Calculations with PET-OMAD-S in UPET are used to determine the pressure at which Rh (fcc) attains an elastic constant C12 of 251.39 GPa, to within 5.00 GPa. Only the settings 0, 5, 10, 15 and 20 GPa are open to calculation, which means that the value in question has to be located within this fixed set.

A first calculation at 5 GPa yields 206.04 GPa.

The value so far lies below the target, but one run alone does not reveal the direction in which to move, so a second is made at 10 GPa, giving 248.49 GPa. This meets the target 251.39 GPa within the tolerance, which concludes the search after two runs.